The exercise asked which of 13 crystals of the NiAs type had a lattice parameter a of 3.2691 Å, within 0.0500 Å. The lattice parameter a was calculated with SevenNet-l3i5 in SevenNet, one candidate at a time. The table below listed the candidates with their mean atomic mass, which was known before the search began.

```
candidate  mean atomic mass (u)
MoN                          55
NiAs                         67
TaN                          97
CuSn                         91
NiSb                         90
PtTe                        161
MoP                          63
TiSb                         85
CuBi                        136
NbN                          53
ScN                          29
ZnAu                        131
NiBi                        134
```

The choice was guided by earlier results for crystals of the NiAs type: among them, a higher mean atomic mass mostly came with a larger lattice parameter a.

1. A first run was made for MoN, giving 2.8699 Å.
2. The value lay below the target, so the search moved to a higher mean atomic mass. For TiSb, with 85 u, the calculation gave 4.0487 Å.
3. Since the last result was too high, a candidate with a lower mean atomic mass was taken. For MoP (63 u), 3.1963 Å was obtained.
4. The linear estimate from the last two runs was a mean atomic mass of about 65 u. Among the crystals left, NiAs, at 67 u, was nearest, and its calculation gave 3.6424 Å.

The search was closed after four runs. Based on what had been computed and on the rule that steered the choice of candidates, a mean atomic mass between 63 u and 67 u was expected for the wanted crystal. No untried candidate fell between those bounds. The result nearest to the goal was 3.1963 Å, obtained for MoP.